The task was to find the share of Si replaced by B that brought the lattice parameter b of Si7GeSn2 (Cm) to 3.988 Å, within 0.001 Å. Calculations were done with PBE in GPAW. Runs were possible only at 0, 3.57, 7.14 and 14.29 %.

At 14.29 %, the first result was 3.851 Å.

With the first run at one end of the range and its value too low, the remaining settings all lay on one side. We ran 3.57 % next and obtained 3.990 Å.

The results at 3.57 % and 14.29 % bracketed the target. A run at 7.14 %, between the two, gave 3.988 Å.

This met the target of 3.988 Å within the tolerance after three runs in total.